This section looks for the thickness of a film with (110) faces at which the band gap of BaTe (rock salt) comes to 1.46 eV (to within 0.05 eV). The calculations use PBEsol in VASP. A run may be requested at 4.9, 9.8, 14.7 and 19.7 Å, but not at any other setting.

At 4.9 Å, the starting point, the result is 2.28 eV. With the first setting already at the limit of the range and its result too high, every remaining candidate lies on one side. Next in line is 14.7 Å, with a result of 1.26 eV. The target lies between the results at 4.9 Å and at 14.7 Å, so the next run is at 9.8 Å, between the two. It gives 1.47 eV. The value lies inside the tolerance, so the search finishes with three runs.